Search for the strain along [1-100] under uniaxial stress that gives Mg7Zn (P-6m2) a target transverse strain

At which strain along [1-100] under uniaxial stress does the transverse strain of Mg7Zn (P-6m2) come to 0.128 %, within 0.020 %? Calculations with BEEF-vdW, run in VASP 6.6.1, are used to answer this. The available settings are limited to -1, -0.5, +0.5 and +1 %.

A first run at +1 % gives -0.223 %. The value so far is too low. Since a crystal that is stretched in one direction usually shrinks across it, +0.5 % was run next. It gave -0.115 %. A linear estimate from the last two runs puts the target near -0.62 %. The closest setting available is -0.5 %, which gives 0.117 %. This is close enough to the target. The search was completed in three runs.